The question is which of 10 crystals that contain aluminium has a formation energy of -0.215 eV/atom, within 0.030 eV/atom. I answer it by calculating the candidates one after another with SevenNet-l3i5 in SevenNet 0.13.0. Before choosing, I collected the volume per atom of each candidate from earlier calculations, as shown in the following table.

| candidate | structure | volume per atom (Å³) |
|---|---|---|
| ScAlGaN3 | Cm | 12.3 |
| Al2Ga4As3N3 | P3m1 | 16.9 |
| NbMn2Al | Heusler | 13.6 |
| Ti3AlN2 | P6_3/mmc | 12.0 |
| Al2CoCu | Pmn2_1 | 12.7 |
| Y6Al2C | Fm-3m | 25.3 |
| AlNi2 | P-3m1 | 11.5 |
| Al4InN5 | R-3m | 9.3 |
| Al3InAs2P2 | Pmm2 | 23.5 |
| Al4CuRh | P4/mmm | 16.9 |

Among crystals that contain aluminium, earlier results show that a larger volume per atom mostly goes with a higher formation energy. I let this guide which candidate to try.

Starting with NbMn2Al, I get -0.294 eV/atom for the formation energy. The value is below the target. I therefore chose Al2Ga4As3N3, with its larger volume per atom of 16.9 Å³, and got -0.219 eV/atom. This is the crystal I was looking for, so the search ends after two runs.